Which of 11 crystals that contain lead has a maximum zone-centre phonon frequency without LO shift of 657.6 cm⁻¹, within 20.0 cm⁻¹? We calculate the maximum zone-centre phonon frequency without LO shift with PBEsol in Quantum ESPRESSO, one candidate at a time. First, the bulk modulus of every candidate. Earlier calculations give these values:

| candidate | bulk modulus (GPa) |
|---|---|
| Sc3GaPb (Pm-3m) | 59.02 |
| YPd2Pb (Heusler) | 111.82 |
| PbIF (P4/nmm) | 19.75 |
| SiPb2 (fluorite) | 47.20 |
| CdPtPb (half-Heusler) | 86.11 |
| Na2CdPb (F-43m) | 28.48 |
| Al2PbTe4 (I422) | 32.38 |
| BaPb (Cmcm) | 28.28 |
| Ca3PbO (Pm-3m) | 57.24 |
| Si2SnPbO8 (Cmmm) | 223.62 |
| Ba2TiPbO6 (P4mm) | 123.89 |

To choose, we use what earlier results show for crystals that contain lead. Those with a higher bulk modulus mostly have a higher maximum zone-centre phonon frequency without LO shift as well.

First up is CdPtPb, with a maximum zone-centre phonon frequency without LO shift of 122.8 cm⁻¹. We are below the target. So we look for a higher bulk modulus. Si2SnPbO8, at 223.62 GPa, gives 794.9 cm⁻¹. This is too high, so we go to a crystal with a lower bulk modulus. That is Ba2TiPbO6, with 123.89 GPa. Its result is 711.7 cm⁻¹. The result is too high. We move to a lower bulk modulus and take YPd2Pb (111.82 GPa). It gives 156.2 cm⁻¹. After four runs, the search stops here without a match. The results so far, read together with the rule that guided the search, put the wanted bulk modulus between 111.82 GPa and 123.89 GPa. None of the untried candidates falls in that range. The closest result was for Ba2TiPbO6, at 711.7 cm⁻¹.